**Finding the pressure that gives Ge2Sn2SeS3 (Pm) a wanted volume per atom**

The task: find the pressure at which Ge2Sn2SeS3 (Pm) has a volume per atom of 20.617 Å³, to within 0.100 Å³. Each run is a PBEsol calculation in GPAW 26.7.0. Only the settings 0, 2, 4 and 6 GPa are available for runs.

We start at 0 GPa and get 22.149 Å³.

The value is too high. Since pressure lowers the volume per atom, the next setting to try is 4 GPa, which gives 20.680 Å³. The result is within the tolerance, so no more runs are needed. The search took two runs.